Which of 15 crystals that contain gallium has a mean nearest-neighbour distance of 2.197 Å, within 0.030 Å? We calculate the mean nearest-neighbour distance one candidate at a time with PBEsol in VASP. For every candidate, the mean atomic mass is already known and listed here.

| candidate | structure | mean atomic mass (u) |
|---|---|---|
| GaB3As2N2 | Amm2 | 35.0 |
| Sc5Ga2N7 | C2/m | 33.0 |
| Al3Ga3Sb5P | Cm | 77.5 |
| LiGaHg2Te4 | I-4 | 123.5 |
| YSc3Ga2N6 | Cm | 37.3 |
| AlGa4In2As7 | Imm2 | 75.7 |
| Ga3InP4 | P-4m2 | 56.0 |
| Ga4CO4 | Cmc2_1 | 39.4 |
| Ga3InS6 | P1 | 51.6 |
| GaB2N3 | Imm2 | 22.2 |
| Al2Ga4As3N3 | P3m1 | 50.0 |
| GaIn2As2P | P3m1 | 80.0 |
| LaYGa2O6 | Fm-3m | 46.3 |
| Al3Ga2In3N8 | Cm | 42.3 |
| Al3Ga2P5 | Cm | 37.5 |

Among crystals that contain gallium, a higher mean atomic mass has mostly gone with a larger mean nearest-neighbour distance in earlier results, which helps us decide what to try.

The search begins with GaB2N3, which gives 1.621 Å. With the result below the target, the next choice is AlGa4In2As7, which has a higher mean atomic mass of 75.7 u. Its result is 2.496 Å. A straight line through the last two results puts the target at a mean atomic mass of about 57.4 u. Of the crystals left, Ga3InP4 comes nearest, at 56.0 u, and gives 2.384 Å. Linear estimate from the last two results: a mean atomic mass of about 23.1 u. The nearest remaining candidate is Sc5Ga2N7, with 33.0 u, and it gives 2.181 Å. That lies close enough to 2.197 Å, so this is the crystal the search was meant to find.